Finding the pressure that gives BAs (zinc blende) a chosen Debye temperature

We look for the pressure that brings the Debye temperature of BAs (zinc blende) to 705.6 K, allowing a tolerance of 2.0 K. The calculations use PBEsol in Quantum ESPRESSO 7.5. Calculations are available only at 0, 4, 8, 12 and 16 GPa, so the answer has to be one of these settings.

At 0 GPa, the starting point, the result is 679.7 K. Starting from the end of the range gave a value that was too low. That leaves settings on one side only. With 4 GPa the result is 691.0 K.

A linear estimate based on the last two results gives about 9.2 GPa. The closest setting available is 8 GPa, and there the result is 700.8 K. Still short of the target, we push on to 12 GPa, where the result is 709.2 K. So the search ends without a match. Between 8 GPa and 12 GPa the result passes through 705.6 K, but neither setting lands within the tolerance. The nearer is 12 GPa (709.2 K). Interpolating linearly, the target would be met at about 10.3 GPa.

The runs described above are listed below in the order in which they were carried out.

| pressure (GPa) | elastic Debye temperature (K) |
|---|---|
| 0 | 679.7 |
| 4 | 691.0 |
| 8 | 700.8 |
| 12 | 709.2 |